The question for this entry: at which pressure does the lattice parameter c of ScBO3 (R-3c) reach 15.212 Å, within 0.010 Å? We answer it with r2SCAN calculations in VASP. The setup allows runs at 0, 1.5, 3 and 4.5 GPa and at nothing in between.

We start at 0 GPa and get 15.315 Å.

The current result is too high. It helps to recall that pressure usually shortens the lattice parameters. Following that, we moved to 1.5 GPa, with a result of 15.241 Å.

We moved in the right direction, just not far enough. The next run is at 3 GPa, further on, and gives 15.168 Å.

Between the neighbouring settings 1.5 GPa and 3 GPa the result passes through 15.212 Å, but neither run lands within the tolerance. The nearest is 1.5 GPa with 15.241 Å. A straight line between the two results puts the crossing at about 2.1 GPa. No setting is found.

The table below collects every run mentioned so far, kept in the order it was carried out.

```
pressure (GPa)   c (Å)
0               15.315
1.5             15.241
3               15.168
```